**Search for a target maximum zone-centre phonon frequency without LO shift among crystals of three elements**

This entry documents a search among 11 crystals of three elements for a maximum zone-centre phonon frequency without LO shift of 312.0 cm⁻¹ (tolerance 20.0 cm⁻¹), evaluating candidates individually with PBEsol in the unnamed code.

The table below lists, for each candidate, the bulk modulus obtained in earlier calculations.

```
candidate          bulk modulus (GPa)
MgHg2S3 (Imm2)                     59
Hf4TiN5 (I4/mmm)                  282
ThVB4 (Cmmm)                      225
WMoC (I4_1md)                     317
Ga5AsP4 (I-4)                      82
In2AsP (R-3m)                      78
PtIrMo6 (Pm-3)                    297
Ti6AlNi (Pm-3)                    129
TiTaCu2 (Heusler)                 176
TaSbO4 (Cmmm)                     160
Ga2In5Sb7 (R3m)                    45
```

Among crystals of three elements, a higher bulk modulus has mostly gone with a higher maximum zone-centre phonon frequency without LO shift in earlier results, and the search uses this as a guide.

1. The first calculation, for Ga2In5Sb7, yields 209.5 cm⁻¹.
2. This result is too low. A crystal with a higher bulk modulus is therefore next. This is In2AsP, with a bulk modulus of 78 GPa. It gives 210.0 cm⁻¹.
3. Since the result is below target, Ti6AlNi is chosen for its higher bulk modulus of 129 GPa. It gives 323.4 cm⁻¹.

With this result the target of 312.0 cm⁻¹ is met within the tolerance, and this crystal is therefore the answer.